Which of the crystals of two elements had the shear modulus we wanted

We had 12 crystals of two elements and wanted one with a shear modulus of 106.2 GPa, give or take 5.0 GPa. Each candidate took its own revTPSS calculation in VASP, one after the other.

Earlier calculations had already given us the mean nearest-neighbour distance of all the candidates. They are listed here.

```
candidate    structure  mean nearest-neighbour distance (Å)
RbF          rock salt                                2.845
YAs          rock salt                                2.898
PbS          rock salt                                2.973
ZrN          rock salt                                2.291
PbTe         rock salt                                3.245
InN          rock salt                                2.338
NbMo         CsCl type                                2.776
Sn3As4           P-43m                                2.655
ScN          rock salt                                2.257
BeNi         CsCl type                                2.236
InAs       zinc blende                                2.650
GaNi         CsCl type                                2.481
```

The choice was guided by earlier results for crystals of two elements, where those with a larger mean nearest-neighbour distance mostly had a lower shear modulus.

We picked YAs to start with, and it came out at 54.6 GPa.

With the result below the target, we chose InAs, which had a smaller mean nearest-neighbour distance at 2.650 Å, and got 24.9 GPa.

This time the rule of thumb failed. InAs took us further from the target, so the mean nearest-neighbour distance was not all that counted. We kept going. With the result below the target, we chose BeNi, which had a smaller mean nearest-neighbour distance at 2.236 Å, and got 105.3 GPa.

That matched the target of 106.2 GPa, and the search ended after three runs.